Selection of crystals of four elements by band gap

Which of 9 crystals of four elements has a band gap of 2.12 eV, within a tolerance of 0.08 eV? To answer this, the band gap is computed for each candidate in turn with revTPSS in VASP 6.6.1.

The formation energies of the candidates are known from previous calculations and are given below.

```
candidate          formation energy (eV/atom)
Sc4AlGaN6 (Cmmm)                      -1.4872
CdPbTeSe (R3m)                        -0.4163
Y2AlIn3N6 (Cm)                        -0.6201
TiTaCN (R3m)                          -1.2013
VW3Si4Ge4 (Imm2)                      -0.3235
Li2SnTeO6 (R3)                        -1.6180
TaWSi2C4 (P3m1)                        0.1028
Th2SiGeO8 (I-4m2)                     -3.0958
YScB2S6 (R-3)                         -1.1609
```

Among crystals of four elements, previous calculations indicate that a higher formation energy generally accompanies a smaller band gap. The search is directed accordingly.

The first candidate is TiTaCN, and its band gap comes out at 0.00 eV.

As the result is too low, Th2SiGeO8 is chosen next, its formation energy of -3.0958 eV/atom being lower. It produces 4.56 eV.

As the result is too high, Li2SnTeO6 is chosen next, its formation energy of -1.6180 eV/atom being higher. It produces 2.09 eV.

The value lies within the tolerance of the target, and the crystal sought has been identified after three runs.